Finding the share of Al replaced by Ga at which Al2Au (antifluorite) reaches a target volume per atom

The goal is a volume per atom of 18.6 Å³ for Al2Au (antifluorite), within 0.1 Å³, by adjusting the share of Al replaced by Ga. The runs below were done with MACE-MPA-0 in MACE. The set of settings is fixed at 0, 37.5, 50, 75 and 100 %, and runs outside that set are not possible.

I started at 100 %, which gives 19.9 Å³. The first run used a setting at one end of the range, and its value came out too high. That leaves only the settings on one side, so the next run uses 75 %. It gives 19.5 Å³. The result moved toward the target but did not reach it. A run further along, at 50 %, gives 19.0 Å³. From a straight line through the two most recent results, the target should be at about 30 %. The run at 37.5 %, as close as possible to that, gives 18.9 Å³. A straight line through the last two runs reaches the target at about 0 %. The nearest available setting is 0 %, which gives 18.5 Å³. That counts as a match for the target, and the search is finished after five runs.